There are 9 crystals that contain tin to choose from. The aim is a volume per atom of 30.31 Å³, within 0.60 Å³. Candidates are calculated one after the other with PBE in the unnamed code. The table below lists the mean atomic mass of each candidate. These values are already known.

\begin{tabular}{lrr}
\hline
candidate & structure & mean atomic mass (u) \\
\hline
MgSn6N & R-3 & 93.82 \\
Sn3Cl5 & Pm-3m & 66.67 \\
Sr3SnO & Pm-3m & 79.51 \\
Mg3Sn3N & P3m1 & 63.29 \\
MgSnO2 & P-3m1 & 43.75 \\
ZnSn3N2 & R-3m & 74.92 \\
Ge2SnP2 & P4/mmm & 65.18 \\
SnH7 & F-43m & 15.72 \\
SiSn2 & P-3m1 & 88.50 \\
\hline
\end{tabular}

Within crystals that contain tin, crystals with a higher mean atomic mass mostly show a larger volume per atom. This comes from earlier results. It guides which candidate we try. Ge2SnP2 is the first candidate. It gives a volume per atom of 23.54 Å³. The value is too low. We therefore choose a crystal with a higher mean atomic mass. That crystal is SiSn2, with 88.50 u. It gives 30.73 Å³. This is within the tolerance of the target. This crystal is the one we were looking for.